For Si4GeC5 (I-4m2), we search for the biaxial strain in the (001) plane at which the minimum direct gap equals 1.303 eV within 0.010 eV. All runs use LDA in VASP 6.6.1. Only 0, +0.8, +1.6 and +2.4 % are available as settings for the runs.

The first run, at +0.8 %, gives 1.479 eV. That is too high, and one run does not show which way to go, so we try 0 %. It gives 1.507 eV. That moves away from the target, so the next run is at +1.6 %, in the opposite direction, and yields 1.407 eV. Still short of the target, we step further to +2.4 %, which returns 1.301 eV. With this run the target 1.303 eV is met within the tolerance. The search is complete after four runs. Interpolating between the runs, exactly 1.303 eV would occur at about +2.385 %.